## MgZnSe2 (R3m): thickness of a film with (11-20) faces required for a given minimum direct gap

We look for the thickness of a film with (11-20) faces at which MgZnSe2 (R3m) has a minimum direct gap of 2.263 eV, within 0.003 eV. The runs use PBEsol in the unnamed code. The set of settings for which results can be obtained is limited to 6.1, 8.2, 10.2 and 12.2 Å.

The first run, at 12.2 Å, gives 2.080 eV. The first run, made at the end of the available range, gave too low a value. This leaves the settings on one side only. Of these, 8.2 Å is next, and it yields 2.263 eV. The result lies within the tolerance, and the search stops here, after two runs.